## Status of the search among crystals of space group I4_1/a for a wanted formation energy

The task is to find, among 12 crystals of space group I4_1/a, a crystal whose formation energy is -3.01 eV/atom to within 0.10 eV/atom. Each candidate is calculated separately using GPAW with PBEsol.

Earlier calculations already provide the volume per atom of each candidate. I list these values here.

\begin{tabular}{lr}
\hline
candidate & volume per atom (Å³) \\
\hline
CaZnF4 & 12.6 \\
ZrSiO4 & 9.8 \\
TaBiO4 & 13.2 \\
CaMoS4 & 23.1 \\
BaWO4 & 16.5 \\
ZnAg2O4 & 11.4 \\
ZrTiO4 & 10.6 \\
BaAu2O4 & 15.4 \\
In4Pd & 22.6 \\
LuVO4 & 11.2 \\
In4Au & 23.9 \\
CaMoO4 & 12.7 \\
\hline
\end{tabular}

Earlier results for crystals of space group I4_1/a indicate that the formation energy tends to be higher when the volume per atom is larger, so I chose candidates with this in mind.

I started with BaAu2O4. Its formation energy comes out as -1.05 eV/atom. The value is above the target. I therefore chose ZrSiO4, with its smaller volume per atom of 9.8 Å³, and got -3.15 eV/atom. A straight line through the last two results puts the target at a volume per atom of about 10.2 Å³. Of the remaining candidates, ZrTiO4 comes nearest (10.6 Å³), and it gives -3.31 eV/atom. For ZrTiO4 the value moved the wrong way, contrary to what the rule of thumb suggests. So the volume per atom does not decide everything, and I carry on. Since the result is too low, I moved to ZnAg2O4, whose volume per atom is larger at 11.4 Å³. The result is -0.40 eV/atom. Since the result is too high, I moved to LuVO4, whose volume per atom is smaller at 11.2 Å³. The result is -2.97 eV/atom. I therefore ended the search here, since this is the crystal I set out to find.